Search among crystals of three elements for a given maximum zone-centre phonon frequency without LO shift

Search among 16 crystals of three elements for a maximum zone-centre phonon frequency without LO shift of 266.63 cm⁻¹, within 20.00 cm⁻¹. Each candidate is calculated separately with PBEsol+D3(BJ), using VASP 6.6.1. For each candidate, the mean atomic mass is already available:

| candidate | structure | mean atomic mass (u) |
|---|---|---|
| Al4As3P | Amm2 | 45.5 |
| InBP2 | P-4m2 | 46.9 |
| AlGa2As3 | P3m1 | 65.2 |
| Hg3PbTe4 | P-43m | 164.9 |
| In2SeS | R3m | 85.2 |
| NaAlH4 | I4_1/a | 9.0 |
| AlBP2 | P-4m2 | 24.9 |
| Ca3CS | Pm-3m | 32.9 |
| ZnBeS2 | P-4m2 | 34.6 |
| Hg2TeSe | R3m | 151.9 |
| GaBP2 | P-4m2 | 35.6 |
| MgGeP2 | I-42d | 39.7 |
| Ca3TeC | Pm-3m | 52.0 |
| LiAlSi | half-Heusler | 20.7 |
| Ca3SeC | Pm-3m | 42.2 |
| Al4SbAs3 | P-43m | 56.8 |

The choice is guided by earlier results for crystals of three elements: in these, a higher mean atomic mass mostly comes with a lower maximum zone-centre phonon frequency without LO shift.

We start with AlGa2As3. The result is 376.06 cm⁻¹. Too high. Next is a crystal with a higher mean atomic mass, namely In2SeS (85.2 u), which gives 270.76 cm⁻¹. This crystal meets the target 266.63 cm⁻¹ within the tolerance, so it is the one sought. The search ends after two runs.